The task is to find which of 10 crystals that contain aluminium has an effective electron mass of 0.310 mₑ, within 0.008 mₑ. For this, the effective electron mass of one candidate after another is calculated with r2SCAN, using GPAW 26.7.0. For the relaxation of the crystal structures, which was done before these calculations, PBE had been used.

For each candidate, the band gap has been calculated before. The values are as follows.

```
candidate,structure,band gap (eV)
Al3AsP2,P3m1,1.71
AlGaInN3,Cc,2.02
Al3As2P,P3m1,1.76
Al4Ga2SbAs4P,C222,1.43
Al6AsP5,P31m,2.26
K2ZrAl2O6,R-3m,3.41
AlGa5As6,Cm,0.84
AlAgTe2,I-42d,1.54
Al3AsP2,Pmm2,1.63
Al5GaN6,R3,4.26
```

In earlier results for crystals that contain aluminium, crystals with a larger band gap mostly showed a larger effective electron mass. Candidates are therefore picked with this trend in mind. The search is started with Al3As2P. Its effective electron mass comes out as 0.327 mₑ. The value is too high. The next candidate is therefore Al3AsP2 (Pmm2), whose band gap of 1.63 eV is smaller, and 0.306 mₑ is found for it. The target, 0.310 mₑ, is met within the tolerance, so the search ends with this crystal after two runs.